### Which of the crystals that contain selenium meets a target band gap

We look for the crystal among 14 crystals that contain selenium whose band gap is 1.19 eV, within 0.10 eV, and calculate the band gap of one candidate at a time with GLLB-SC in GPAW. All calculations start from structures that PBE had already relaxed. For every candidate, the mean atomic mass is available beforehand and appears in the table below.

```
candidate	mean atomic mass (u)
ZnSe (zinc blende)	72
CdPbSeS (P3m1)	108
Mg3Te2Se (P3m1)	68
BaCaSeO (P4/mmm)	68
Ge2TeSe (R-3m)	88
Cd6Se5S (P3m1)	92
Zn4Te2SeS (P3m1)	78
BeCd2SeS2 (P3m1)	63
SnPb2Te2Se (Imm2)	145
HgPtSe2 (C2/m)	138
Zn2Cd2TeSe3 (Pmm2)	90
ZnBeSe2 (I-42d)	58
Ga4Se3S3 (P1)	61
Cd8TeSe6S (F-43m)	96
```

Earlier results for crystals that contain selenium show that those with a higher mean atomic mass mostly have a smaller band gap, and this guides the choice of the next candidate.

The first candidate is ZnSe, and its band gap is 2.08 eV. That is too high, so the next candidate has a higher mean atomic mass: Cd6Se5S, at 92 u. It gives 1.42 eV. A straight line through the last two results puts the target at a mean atomic mass of about 99 u. Of the candidates left, Cd8TeSe6S comes nearest with 96 u, and it gives 1.12 eV. This crystal is the one the search looks for, so the search ends.